In this part I wanted to find out at which pressure the volume per atom of AlCuIr (C2/m) reaches 13.0 Å³, within 0.1 Å³. To answer this I ran calculations with PBE in VASP. Only 0, 2, 4 and 8 GPa could be used as settings in my runs.

For a starting point I chose 0 GPa. This gave 13.6 Å³.
Because pressure lowers the volume per atom, and my value was too high, I tried 4 GPa next and obtained 13.3 Å³.
From a linear estimate based on the last two runs, the target should be at about 8.0 GPa. I ran the closest available setting, 8 GPa, and got 13.0 Å³.
That is close enough to the target of 13.0 Å³, and the search ended after three runs.